**Which of the crystals that contain germanium has the wanted minimum direct gap?**

Among 10 crystals that contain germanium, I look for one with a minimum direct gap of 3.67 eV, allowing 0.20 eV either way. Each candidate is calculated separately with HSE06@PBE in GPAW. The crystal structures used here had already been relaxed with r2SCAN.

The table below gives the mean atomic mass of each candidate, which is known in advance.

| candidate | structure | mean atomic mass (u) |
|---|---|---|
| SiGeSn4O8 | P3m1 | 50.25 |
| HfSiGePbO8 | P-1 | 51.20 |
| GeO2 | P6_222 | 34.88 |
| Ge3N4 | P31c | 39.13 |
| ZrSi5Ge2C4 | R3 | 35.41 |
| Si3GeO8 | P3m1 | 23.74 |
| GePbSb2TeSe4 | Cm | 107.43 |
| SiGeO4 | P6_3mc | 27.45 |
| Si5Ge2PbC4 | R3 | 45.08 |
| SiGe2SnO8 | C2/m | 35.00 |

Earlier results for crystals that contain germanium show that those with a higher mean atomic mass mostly have a smaller minimum direct gap. I use this to guide my choice.

I start with HfSiGePbO8, whose minimum direct gap comes out as 2.86 eV. The result lies below the target. Next I take Si5Ge2PbC4, with a lower mean atomic mass of 45.08 u, and obtain 0.92 eV. Contrary to the rule of thumb, Si5Ge2PbC4 takes the value further from the target. Evidently the mean atomic mass does not decide everything, and I continue. To bring the value up, I go to a crystal with a lower mean atomic mass: Si3GeO8 (23.74 u). It gives 6.71 eV. A straight line through the last two results puts the target at a mean atomic mass of about 34.94 u. Of the crystals left, GeO2 comes nearest, with 34.88 u, and it gives 5.25 eV. To bring the value down, I go to a crystal with a higher mean atomic mass: Ge3N4 (39.13 u). It gives 3.77 eV. With 3.77 eV, Ge3N4 meets the target of 3.67 eV, and the search ends after five runs.